Using the biaxial strain in the (0001) plane to bring the band gap of MoSe2 (P6_3/mmc) to a chosen value

We used VASP with G0W0@PBEsol to work out which biaxial strain in the (0001) plane gave MoSe2 (P6_3/mmc) a band gap of 1.094 eV, allowing 0.010 eV either way. The geometries came from an earlier relaxation with PBE+D3(BJ). Only the settings -3, -1.5, 0, +1.5 and +3 % are admissible for the calculations.

Our first try was at -3 %, which came out at 1.180 eV. That first run, at the outermost setting, gave a value that was too high. Nothing lay past it, so we went the other way to 0 %, and the result was 1.076 eV.

Between -3 % and 0 % the result crossed the target, so -1.5 % came next. That run gave 1.125 eV. No available setting gave a result within the tolerance of the target. The two neighbours -1.5 % and 0 % straddled 1.094 eV, and 0 % was the closer of them, with 1.076 eV. A straight line through both results crossed the target near -0.6 %.